**Adjustment of biaxial strain in the (001) plane to reach a target volume per atom in Au2PbP2 (Cmcm)**

To establish the biaxial strain in the (001) plane that gives Au2PbP2 (Cmcm) a volume per atom of 20.384 Å³, within 0.040 Å³, a series of PET-OMAD-S calculations is run in UPET. Calculations are available only at -1.5, -0.75, 0, +0.75 and +1.5 %.

At -1.5 %, the starting point, the calculation gives 20.192 Å³.

The value obtained so far is too low. Since stretching a crystal usually gives it more volume, the next setting is 0 %, which gives 20.634 Å³.

A linear estimate from the last two runs places the target at about -0.85 %. The run is made at -0.75 %, the nearest available setting, and gives 20.409 Å³.

This satisfies the tolerance. The search therefore ends, having required three runs in total.